Target: a volume per atom of 10.893 Å³ for ZnSiN2 (P3m1), within 0.020 Å³, set by biaxial strain in the (0001) plane. Runs use PET-OMat-S in UPET. Runs can be performed at -0.75, 0, +0.75 and +1.5 % and at no other setting.

First run: 0 %, with 10.772 Å³. Because stretching a crystal usually gives it more volume, a value that is too low calls for a move to +0.75 %. That setting gives 10.900 Å³. This meets the target within the tolerance, and no further runs are needed.